Screening selenium-doped crystals for a chosen change in volume per atom

The question here is which of 8 selenium-doped crystals has a change in volume per atom of 0.86 %, within 0.20 %. We calculate the change in volume per atom one candidate at a time with PBEsol in the unnamed plane-wave code.

The table below lists the distance to the site's neighbours for each candidate, taken from earlier calculations.

```
candidate  crystal structure                      defect  mean distance to neighbours (Å)
ZnCN2                  I-42d  Se-doped, cell of 32 atoms                             1.91
ZnS              zinc blende  Se-doped, cell of 32 atoms                             2.41
GeO2                P4_2/mnm  Se-doped, cell of 48 atoms                             1.99
Ga2S3                   P6_1  Se-doped, cell of 30 atoms                             2.43
CuCSN                    R3m  Se-doped, cell of 32 atoms                             1.81
In2SbP                   R3m  Se-doped, cell of 28 atoms                             2.74
Mg2SiO4               spinel  Se-doped, cell of 28 atoms                             2.13
CaCuO2                P4/mmm  Se-doped, cell of 32 atoms                             2.18
```

Among selenium-doped crystals, earlier results show that a larger distance to the site's neighbours mostly comes with a smaller change in volume per atom. This guides which candidate we try next.

Starting with Se-doped ZnCN2, the change in volume per atom is 4.71 %.

The result exceeds the target, so a larger distance to the site's neighbours is needed. Se-doped ZnS has 2.41 Å and gives 0.96 %.

That settles it: this is the crystal we were looking for, found after two runs.